Candidates: 10 crystals of space group Cmmm. Target: a density of 13.71 g/cm³, within 0.50 g/cm³. Method revTPSS, code VASP 6.6.1, one candidate per run. Each candidate's mean atomic mass is available in advance, as listed here.

| candidate | mean atomic mass (u) |
|---|---|
| NbAl | 60 |
| WMo | 140 |
| MgZnO2 | 30 |
| TaW4Mo3 | 151 |
| Sc4AlGaN6 | 30 |
| SiGeO4 | 27 |
| Ti3TaW4 | 132 |
| CaGe2 | 62 |
| TaNb3W4 | 149 |
| PtIr | 194 |

Trend from earlier results, limited to crystals of space group Cmmm: higher mean atomic mass, mostly higher density. Candidates are picked accordingly.

First calculated: NbAl, at 6.03 g/cm³.

Since the value is below the target, a candidate with a higher mean atomic mass follows: Ti3TaW4, at 132 u. Result: 13.80 g/cm³.

This is the crystal sought, and the search ends.